Which of 9 crystals that contain silicon has a minimum direct gap of 2.31 eV, within 0.10 eV? We calculated the minimum direct gap with TASK in GPAW 26.7.0, one candidate at a time. All structures were first relaxed with PBEsol. For each candidate, the table gives the known mean atomic mass.

| candidate | structure | mean atomic mass (u) |
|---|---|---|
| Si5SnN8 | I-4 | 26.5 |
| Si4GeC5 | I-4m2 | 24.5 |
| ZrSiO4 | Cmmm | 30.6 |
| SiSn | zinc blende | 73.4 |
| Si3Ge | P-6m2 | 39.2 |
| Ag2HgSiTe3S | Cm | 107.4 |
| ZrZn2SiO6 | R3 | 34.6 |
| Si3N4 | Fd-3m | 20.0 |
| Si5Ge | P3m1 | 35.5 |

The choice of candidates followed a trend from earlier results for crystals that contain silicon. In these, the minimum direct gap mostly falls as the mean atomic mass rises.

We began with Ag2HgSiTe3S, which gives 1.03 eV. The result falls short of the target. SiSn, with its lower mean atomic mass of 73.4 u, gives 1.66 eV. A straight line through the last two results puts the target at a mean atomic mass of about 38.3 u. Of the remaining candidates, Si3Ge comes nearest (39.2 u). It gives 1.49 eV. The result for Si3Ge moved away from the target, against the rule of thumb. The mean atomic mass is not all that counts. To raise the result, we chose Si4GeC5, whose mean atomic mass is lower (24.5 u). This gives 2.25 eV. Its value matches 2.31 eV within the tolerance, so this crystal is the one we looked for.